### A screen of crystals that contain silicon for a chosen Fermi velocity

The task is to find, among 11 crystals that contain silicon, a crystal with a Fermi velocity of 3.108 ×10⁵ m/s within 0.100 ×10⁵ m/s. We calculate one candidate after another with optB88-vdW, using VASP. We first relax all structures with r2SCAN and then carry out the calculations on them.

The table below lists the known mean atomic mass of each candidate.

```
candidate,structure,mean atomic mass (u)
Zr2SiGe,C2/m,70.8
Ti2SiGe,C2/m,49.1
W2SiGe,Cmmm,117.1
TaNbSi2,R-3m,82.5
LuSi,Cmcm,101.5
ZrMoSiC,R3m,56.8
SiGe,NiAs type,50.4
LaSi,Cmcm,83.5
Hf2SiGe,C2/m,114.4
MoSiC2,R3m,37.0
YbSi,Cmcm,100.6
```

Among crystals that contain silicon, a higher mean atomic mass mostly goes with a higher Fermi velocity, according to earlier results. This guides which candidate I pick next.

1. We begin the search with YbSi. Its Fermi velocity comes out as 4.162 ×10⁵ m/s.
2. With the result above the target, we turn to a lower mean atomic mass. The candidate LaSi has a mean atomic mass of 83.5 u and gives 3.062 ×10⁵ m/s.

This matches 3.108 ×10⁵ m/s within the tolerance, so the search ends here after two runs.